### Finding the biaxial strain in the (001) plane for a target density in HfSi4GeN8 (Pm)

At which biaxial strain in the (001) plane does the density of HfSi4GeN8 (Pm) come to 4.53 g/cm³, within 0.02 g/cm³? This is answered with calculations in tblite, using GFN1-xTB. Runs can be carried out at -2.4, -1.2, 0, +1.2 and +2.4 % and at no other settings.

The first setting tried is +1.2 %. The calculation gives 4.60 g/cm³. The current value is too high. From physics, stretching a crystal usually lowers its density. The search therefore moves to +2.4 %. This run gives 4.52 g/cm³. This is within the tolerance of the target. The search stops here.